Calculations with LDA in VASP are used to find at which pressure the bulk modulus of KH (rock salt) equals 38.8 GPa, within 1.0 GPa. Calculations are available only at 0, 1.5, 3 and 6 GPa.

Starting at 0 GPa, the result is 17.6 GPa. The search began at the end of the range of settings, where the result came out too low. This leaves settings on one side only. With 3 GPa the calculation gives 28.3 GPa.

A linear estimate from the two latest runs gives about 5.9 GPa. Running at 6 GPa, the closest available setting, yields 38.2 GPa. Since the value is now within the tolerance, no further runs are needed. The search took three runs in all.